# What biaxial strain in the (0001) plane gives Mg2Cd3Te5 (R3m) the density we are after

At what biaxial strain in the (0001) plane does the density of Mg2Cd3Te5 (R3m) reach 4.93 g/cm³, to within 0.01 g/cm³? Calculations with PET-OMAD-S in UPET answer the question. Only certain settings are open to the calculations here, namely 0, +0.8, +1.6 and +2.4 %.

The first run, at 0 %, gives 5.02 g/cm³. Because stretching a crystal usually lowers its density, a value that is too high points towards +1.6 %. Running that setting yields 4.93 g/cm³. Close enough to the target of 4.93 g/cm³, that result ends the search.